**Worked problem: a target defect formation energy among indium vacancies in crystals that contain oxygen**

Sought is a crystal among 10 indium vacancies in crystals that contain oxygen whose defect formation energy lies within 0.30 eV of 4.38 eV. Calculations use PBEsol in the unnamed plane-wave code, one candidate after another.

The outward shift of the neighbours of each candidate is known from earlier calculations:

| candidate | crystal structure | defect | mean outward shift of neighbours (Å) |
|---|---|---|---|
| Sc3InO | Pm-3m | In vacancy, cell of 34 atoms | 0.0 |
| BaInBO3F2 | P-62c | In vacancy, cell of 47 atoms | 0.2 |
| ScInCu2O4 | P-3m1 | In vacancy, −1% biaxial strain in the (0001) plane, cell of 31 atoms | 0.2 |
| Sc2AlInO6 | R3 | In vacancy, cell of 39 atoms | 0.2 |
| In2O3 | Pbca | In vacancy (site 1 of 2), cell of 39 atoms | 0.2 |
| In2CuO4 | spinel | In vacancy, cell of 27 atoms | 0.2 |
| InCu3O2 | R-3m | In vacancy, cell of 23 atoms | -0.1 |
| AlInCu2O4 | C2/m | In vacancy, −0.5% biaxial strain in the (001) plane, cell of 31 atoms | 0.1 |
| GaIn3O6 | R3 | In vacancy (site 1 of 3), cell of 39 atoms | 0.1 |
| Ca3InO | Pm-3m | In vacancy, cell of 34 atoms | 0.1 |

Among indium vacancies in crystals that contain oxygen, a larger outward shift of the neighbours has mostly gone with a higher defect formation energy in earlier results, so the search uses this as a guide. First comes the In vacancy in In2CuO4. Its defect formation energy is 6.06 eV. Above the target: a smaller outward shift of the neighbours is needed, and the In vacancy in AlInCu2O4, at 0.1 Å, gives 4.36 eV. Here the crystal meets the target of 4.38 eV, and no further candidates need checking.